This memo records a search for the share of S replaced by Se at which TaNbWS6 (Cm) has a lattice parameter c of 7.33 Å, within 0.02 Å, using PBE+D3(BJ) in the unnamed code. Calculations can be carried out for 0, 33.3, 66.7, 83.3 and 100 % only, and at no other setting.

Run 1 at 33.3 %: 7.13 Å.

With the value too low and no direction yet known, the next setting is 83.3 %. Result: 7.32 Å. This satisfies the tolerance, so no further runs are needed. Total: two runs.